Suppose a band gap of 1.203 eV is required, within 0.100 eV. Which of 11 crystals that contain zinc provides it? We calculate candidates one at a time, using GPAW with WC. The crystal structures used here had previously been relaxed with PBEsol. The table gives the known mean atomic mass of the candidates.

```
candidate          mean atomic mass (u)
ZnCO3 (R-3c)                         25
ZnHgAsBr (R3m)                      105
ZnS (P6_3mc)                         49
BaZnC2O6 (R-3m)                      32
Ta3ZnGa (Cmmm)                      136
VZn4N4 (P-43m)                       41
MgHfZnSnO6 (R3)                      48
Zn3Pt3Bi2 (Pmm2)                    150
MnZn2Ge2 (Imm2)                      66
ZnSe (P6_3mc)                        72
Zn5CdTe5Se (P3m1)                    96
```

For crystals that contain zinc, a higher mean atomic mass mostly goes with a smaller band gap, as earlier results show. We use this to choose.

We begin with ZnS and obtain 2.076 eV.

To bring the result down, the search picks a crystal with a higher mean atomic mass: ZnSe (72 u). It gives 1.216 eV.

Here we have found the crystal in question, and no further run is needed.